**Finding the pressure that gives NbMoN2 (P-6m2) the mean nearest-neighbour distance I want**

The question is at which pressure the mean nearest-neighbour distance of NbMoN2 (P-6m2) reaches 2.174 Å, within 0.001 Å, and MACE-MPA-0 calculations in MACE 0.3.16 are used to find it. Only 0, 2.5, 5, 7.5 and 10 GPa are available as settings for the runs.

The first run, at 5 GPa, gives 2.185 Å. At this point the result is too high. We know that pressure usually brings the atoms closer together, so the search moves to 7.5 GPa, and that run gives 2.180 Å. A straight line through the last two runs reaches the target at about 10.5 GPa. The nearest available setting is 10 GPa, which gives 2.174 Å. This is close enough to the target of 2.174 Å, and the search ends after three runs.